This search runs through 12 crystals of four elements one at a time, calculating the formation energy with MACE-MPA-0 in MACE, until one gives -0.51 eV/atom within 0.10 eV/atom.

Known values of the mean nearest-neighbour distance, from previous calculations, for all candidates:

```
candidate           mean nearest-neighbour distance (Å)
Al2Ga2PN3 (Amm2)                                   1.99
ScTaSi2O8 (I-4m2)                                  1.72
AlGa6InO12 (P1)                                    1.88
ZrHfNb2Se8 (P2/m)                                  2.75
CdCu2SnTe4 (I-42m)                                 2.67
ScPb2BiO6 (Amm2)                                   2.16
K2NaAlAs2 (Ibam)                                   2.89
Cd3TeSeS (Imm2)                                    2.68
Ca2ScTaO6 (I4/m)                                   2.10
Al3Cu4AgPt2 (Cm)                                   2.51
CaBeSeS (P3m1)                                     2.37
Ba2TaBiO6 (Pmm2)                                   2.15
```

The search is guided by earlier results for crystals of four elements, in which a larger mean nearest-neighbour distance mostly came with a higher formation energy.

Run 1: ZrHfNb2Se8, with a formation energy of -0.73 eV/atom.

The value is too low. The candidate K2NaAlAs2 has a larger mean nearest-neighbour distance, 2.89 Å, and its result is -0.58 eV/atom.

This matches -0.51 eV/atom within the tolerance. The search ends here.